# Tuning the lattice parameter a of MnS (rock salt) by pressure

Using VASP with PBE, we search for the pressure giving MnS (rock salt) a lattice parameter a of 4.82 Å, within 0.01 Å. Runs can only be done at 0, 3, 6 and 12 GPa.

Starting at 0 GPa, the calculation yields 5.09 Å. It is known that pressure usually shortens the lattice parameters. As the current value is too high, the search moves to 6 GPa and obtains 4.95 Å.

A straight line through the last two runs reaches the target at about 11.6 GPa. The nearest available setting is 12 GPa, which gives 4.82 Å. That is close enough to the target of 4.82 Å, and the search stops here.